Biaxial strain in the (0001) plane as a control on the mean nearest-neighbour distance of Bi2Te3 (R-3m)

For Bi2Te3 (R-3m), the goal is a mean nearest-neighbour distance of 3.102 Å within 0.001 Å, and the biaxial strain in the (0001) plane that gives it is sought through PBE+D3(BJ) calculations in Quantum ESPRESSO. The available settings were limited to -0.5, 0, +0.5 and +1 %.

With the setting at +0.5 %, the first result is 3.107 Å. It is known that stretching a crystal usually moves its atoms apart. With the current value too high, this points to 0 %, and the result there is 3.102 Å. Here the target of 3.102 Å is met within the tolerance, after two runs in total.